A density of 8.0 g/cm³, to within 0.3 g/cm³, is wanted from among 11 crystals with the Heusler structure. The density is worked out in SIESTA 5.4.2 with LDA, one crystal at a time.

The table lists the mean atomic mass of each candidate, which is already known.

| candidate | mean atomic mass (u) |
|---|---|
| LiGa2Rh | 62.3 |
| FeIr2Sn | 139.7 |
| LiGa2Ir | 84.7 |
| CsNa2Sb | 75.2 |
| LiAg2Ge | 73.8 |
| ScInAg2 | 93.9 |
| ZrInAu2 | 150.0 |
| LiGa2Co | 51.3 |
| Al2CoPt | 77.0 |
| NaLi2Pb | 61.0 |
| GaCu2Ir | 97.3 |

Earlier results for crystals with the Heusler structure show that those with a higher mean atomic mass mostly have a higher density. This guides the choice here, though the rule is drawn from crystals with the Heusler structure only.

Starting with FeIr2Sn, the result is 15.7 g/cm³.

That is too high, so next comes a crystal with a lower mean atomic mass: LiAg2Ge, at 73.8 u. It gives 8.1 g/cm³.

The crystal matches the target of 8.0 g/cm³, so no further crystals need checking.